Among 13 crystals of space group C2/m, a crystal with a Debye temperature of 283 K within 30 K is sought. The candidates are calculated one after another with SevenNet-0 in SevenNet.

Known values of the mean atomic mass for the candidates are collected in the following table.

| candidate | mean atomic mass (u) |
|---|---|
| Al4SnO8 | 27 |
| Na3LiH8Cl4O4 | 14 |
| Ge4Te2SeS | 82 |
| Ba2LaVO6 | 56 |
| SiGeSn2O8 | 39 |
| Al4SiO8 | 20 |
| Cs2AgAuO2 | 100 |
| HfTi2WC4 | 63 |
| YSc2Al2N5 | 30 |
| Y3Ga2Ir2Sb2 | 115 |
| Ti6AlN7 | 29 |
| Ca2ZrRuO6 | 37 |
| Al4GeO8 | 24 |

For crystals of space group C2/m, it is known from earlier results that the Debye temperature is mostly lower where the mean atomic mass is higher. This relation served as a guide in the search.

The search is begun with HfTi2WC4, giving 504 K. The result lies above the target. Accordingly, Cs2AgAuO2, whose mean atomic mass of 100 u is higher, is calculated next and gives 102 K. From a straight line through the last two points, the target is expected near a mean atomic mass of 83 u. Among those remaining, Ge4Te2SeS (82 u) is nearest, and its calculation gives 290 K. This crystal is therefore the one that was sought, and the search was concluded after three runs.